# Which of the crystals that contain barium has the wanted formation energy

Our goal is a formation energy of -2.465 eV/atom, within 0.100 eV/atom, among 14 crystals that contain barium. We run rSCAN in VASP 6.6.1 on one candidate at a time. For each candidate, the volume per atom is known from previous calculations:

```json
[
  {"candidate": "BaSrHf2O6 (Amm2)", "volume per atom (Å³)": 14.083},
  {"candidate": "BaTiO3 (Amm2)", "volume per atom (Å³)": 13.076},
  {"candidate": "Ba2Ca2BiSbS (I4mm)", "volume per atom (Å³)": 36.126},
  {"candidate": "BaRh2As2 (I4/mmm)", "volume per atom (Å³)": 21.400},
  {"candidate": "BaSrTi2O6 (R3m)", "volume per atom (Å³)": 12.410},
  {"candidate": "Ba2NaBrO6 (Fm-3m)", "volume per atom (Å³)": 13.637},
  {"candidate": "BaSrHf2O6 (Fm-3m)", "volume per atom (Å³)": 14.092},
  {"candidate": "BaNi2As2 (I4/mmm)", "volume per atom (Å³)": 20.032},
  {"candidate": "BaSr2CaSb2O (I4mm)", "volume per atom (Å³)": 31.421},
  {"candidate": "BaSc2ZrO6 (P4/mmm)", "volume per atom (Å³)": 12.911},
  {"candidate": "BaW2PbO8 (I-4)", "volume per atom (Å³)": 15.718},
  {"candidate": "BaZrGa2O6 (P4/mmm)", "volume per atom (Å³)": 11.314},
  {"candidate": "BaWO4 (I4_1/a)", "volume per atom (Å³)": 16.742},
  {"candidate": "Ba2NaIO6 (Fm-3m)", "volume per atom (Å³)": 14.375}
]
```

We can use a trend from earlier results here. For crystals that contain barium, those with a larger volume per atom mostly also have a higher formation energy. Our first candidate, Ba2NaBrO6, gives a formation energy of -1.623 eV/atom. To bring the result down, we choose BaZrGa2O6, whose volume per atom of 11.314 Å³ is smaller. Its result is -2.510 eV/atom. This is the crystal we were looking for, so the search stops here.